### A crystal with a wanted volume per atom among crystals of space group R3m

The task is to find, among 11 crystals of space group R3m, a crystal whose volume per atom is 13.8 Å³ within 0.5 Å³. Each candidate is computed in turn with PBE in the unnamed plane-wave code.

We start from the mean atomic mass, which is known for all candidates:

| candidate | mean atomic mass (u) |
|---|---|
| Ge2Se | 75 |
| ZnCd3Se3S | 84 |
| CaO | 28 |
| LiSnF3 | 37 |
| MgO | 20 |
| Ca3ZrN3 | 36 |
| Ba2F | 98 |
| Be2Hg | 73 |
| SnAs2 | 90 |
| PtGe | 134 |
| SrO | 52 |

To guide the choice, we use a trend from earlier results for crystals of space group R3m: those with a higher mean atomic mass mostly have a larger volume per atom.

A first calculation on SnAs2 returns 24.3 Å³.

To bring the result down, the search picks a crystal with a lower mean atomic mass: SrO (52 u). It gives 17.5 Å³.

The last two results, joined by a straight line, point to a mean atomic mass of about 31 u. Nearest among those left is CaO (28 u), which yields 14.2 Å³.

This is the crystal we were looking for, so the search ends.